Search for the pressure that brings the band gap of BeSe (NiAs type) to 0.946 eV, within 0.004 eV. The values are calculated with HLE16 in VASP. Before these calculations, the structures were relaxed with HSE06. Only the following settings are available: 0, 2, 4, 6 and 8 GPa.

A first calculation at 0 GPa yields 1.010 eV. A value that is too high at an end setting leaves one direction open. The search takes that direction. 4 GPa gives 0.967 eV.

The last two runs define a straight line. It hits the target near 6.0 GPa. The run at 6 GPa, the nearest setting, gives 0.945 eV. The target was 0.946 eV. This result is within the tolerance, so the search ends.